**Dependence of the volume per atom of Fe7Ni (C2/m) on the biaxial strain in the (001) plane**

Calculations with LDA, performed in VASP, are used to find the biaxial strain in the (001) plane at which Fe7Ni (C2/m) has a volume per atom of 10.1 Å³, allowing a deviation of 0.1 Å³. Calculations are available only at the settings -2, -1, 0, +1 and +2 %.

The search begins at 0 %, where the result is 10.4 Å³. The value so far is too high. Since stretching a crystal usually gives it more volume, the next run used -1 %, which gave 10.3 Å³. The last two results, joined by a straight line, point to about -3.0 %. Since the nearest available setting is -2 %, the next run is made there. It gives 10.1 Å³. That result is within the tolerance, and the search is complete after three runs.